Tuning the strain normal to the plane of NiPtSi2 (Pm) through the biaxial strain in the (001) plane

The aim of this part of the work was to locate the biaxial strain in the (001) plane for which the strain normal to the plane of NiPtSi2 (Pm) equals -0.9 % within a tolerance of 0.2 %. The calculations were carried out with r2SCAN in VASP. Since runs are possible only at -1.6, -0.8, +0.8 and +1.6 %, the answer is restricted to these values.

The search started from -0.8 %, which gives a value of 0.8 %. It is known that a crystal that is stretched in a plane usually gets thinner across it. As the current result was too high, this pointed to +0.8 % as the next setting, and the run there gave -0.8 %. This value lies within the tolerance, so the search was complete after two runs.